At which share of Li replaced by Na does the mean nearest-neighbour distance of LiCuO (I4/mmm) reach 1.9004 Å, within 0.0050 Å? This is determined by calculations with PBEsol in the unnamed plane-wave code. No settings other than 0, 25, 50, 75 and 100 % were considered in the calculations.

The search is started at 0 %, where 1.8692 Å is obtained.

The extreme setting used first gave too low a value. Consequently, only the settings on one side were left to be tried, and the run with 25 % followed, yielding 1.8887 Å.

A linear estimate through the last two results gives about 40 %. The closest available setting, 50 %, is used next and yields 1.9157 Å.

Between the neighbouring settings 25 % and 50 % the result passes through the target 1.9004 Å, but neither setting gives a value within the tolerance. A straight line through the two results meets the target at about 36 %. The closer setting is 25 %, with 1.8887 Å.